One of 10 crystals that contain oxygen is to be found whose elastic constant C11 is 146.8 GPa, to within 7.0 GPa. SevenNet-l3i5 calculations in SevenNet treat one candidate at a time. Earlier calculations give the formation energy of each candidate:

```json
[
  {"candidate": "ZrO2", "structure": "P4_2/nmc", "formation energy (eV/atom)": -3.307},
  {"candidate": "Ba2SnPbO6", "structure": "I4/m", "formation energy (eV/atom)": -1.930},
  {"candidate": "Sc2GaInO6", "structure": "R3", "formation energy (eV/atom)": -2.575},
  {"candidate": "ScAlCu2O4", "structure": "P-3m1", "formation energy (eV/atom)": -2.163},
  {"candidate": "Mg2ZnCdO4", "structure": "R3m", "formation energy (eV/atom)": -1.901},
  {"candidate": "LiNb4O5F", "structure": "P4/mmm", "formation energy (eV/atom)": -2.177},
  {"candidate": "ZnIn2GeO6", "structure": "R-3", "formation energy (eV/atom)": -1.477},
  {"candidate": "TiSn2N2O", "structure": "I4/mmm", "formation energy (eV/atom)": -0.628},
  {"candidate": "ZrZn2GeO6", "structure": "R3", "formation energy (eV/atom)": -1.995},
  {"candidate": "Cu2O", "structure": "Pn-3m", "formation energy (eV/atom)": -0.425}
]
```

Guide: among crystals that contain oxygen, earlier results link a higher formation energy with a lower elastic constant C11 in most cases.

For Mg2ZnCdO4, the first candidate, the elastic constant C11 is 241.0 GPa.

Too high, so next a crystal with a higher formation energy: TiSn2N2O, at -0.628 eV/atom. It gives 156.1 GPa.

A linear estimate puts the target at a formation energy of about -0.489 eV/atom. Cu2O, at -0.425 eV/atom, is the nearest remaining candidate and gives 105.6 GPa.

All three runs are done, and none gives the wanted crystal. By the search rule and the results, its formation energy should be between -0.628 eV/atom and -0.425 eV/atom, but no untried candidate falls there. The closest result was 156.1 GPa, for TiSn2N2O.